### Which of the films that contain silicon has the wanted work function

Among 9 films that contain silicon, one is wanted with a work function of 4.304 eV, give or take 0.050 eV. The work function comes from r2SCAN calculations in the unnamed code, run for one candidate at a time.

For each candidate, the mean nearest-neighbour distance is known from earlier calculations:

```
candidate,crystal structure,film,mean nearest-neighbour distance (Å)
Zr2HfTiSi4(100),–,"8 Å, Hf at the surface",2.515
Sc2AlSi2(100),P4/mbm,13.1 Å,2.550
Na2CdSi(110),F-43m,9.9 Å,2.803
LaNi2SiSn(100),I4mm,8.5 Å,2.414
NbWSi2C4(11-20),P3m1,4.7 Å,1.890
HfSi4C5(100),I-4,3.5 Å,1.762
TiVSi2Ge2(110),F222,6.2 Å,2.431
Y4Ni3Si(001),–,"11 Å, Si at the surface",2.599
CeCo2Si2(100),I4/mmm,5.8 Å,2.369
```

In earlier results for films that contain silicon, the ones with a larger mean nearest-neighbour distance mostly had a smaller work function. This serves as a guide for the search.

The search starts with Sc2AlSi2(100), which gives 3.577 eV.

That is below the target. Next comes CeCo2Si2(100), with a smaller mean nearest-neighbour distance of 2.369 Å, and it gives 4.016 eV.

To bring the value up, a crystal with a smaller mean nearest-neighbour distance is needed. NbWSi2C4(11-20), with a mean nearest-neighbour distance of 1.890 Å, gives 4.328 eV.

This is the crystal that was being looked for, so the search ends here.